This section searches 12 crystals of space group F-43m for a crystal with a net spin moment per atom of 0.96 μB, to within 0.05 μB. Each candidate in turn is calculated in VASP 6.6.1 with PBEsol.

The table that follows lists the mean nearest-neighbour distance of each candidate, taken from earlier calculations.

```
candidate   mean nearest-neighbour distance (Å)
MnGaFeCo                                   2.43
NaNdMgHg                                   3.24
CoNiCuRu                                   2.48
SrCaScIrO6                                 2.12
Cr4AlS8                                    2.21
MnInFeCo                                   2.56
Co5O8                                      1.86
ZrHfFe4                                    2.57
ZnAl4CuO8                                  1.92
MnAlFeCo                                   2.43
GdScFe4                                    2.61
KLiVF6                                     1.98
```

For crystals of space group F-43m, earlier results link a larger mean nearest-neighbour distance to a larger net spin moment per atom in most cases. The choice of the next candidate follows this rule.

A first calculation, for ZnAl4CuO8, yields a net spin moment per atom of 0.07 μB.

Below the target as it is, this result calls for a crystal with a larger mean nearest-neighbour distance. The choice falls on CoNiCuRu, with 2.48 Å, which gives 0.93 μB.

With this result inside the tolerance, the search among the crystals stops here.